**Target density of LiMnPO4 (Pnma): scan in strain along [001] under uniaxial stress**

For LiMnPO4 (Pnma), the strain along [001] under uniaxial stress is varied until the density is within 0.005 g/cm³ of 3.364 g/cm³. All runs use PET-OMat-S in UPET. No runs are provided outside the set -3, -1.5, 0, +1.5 and +3 %.

Starting value: 3.281 g/cm³ at +3 %. Value so far: too low. Physically, stretching a crystal usually lowers its density. The search therefore moves to 0 %, with the result 3.336 g/cm³.

Fitting a straight line to the last two results puts the target near -1.5 %. The run at -1.5 %, the closest available setting, gives 3.363 g/cm³. This value meets the target within the tolerance, and the search is finished after three runs.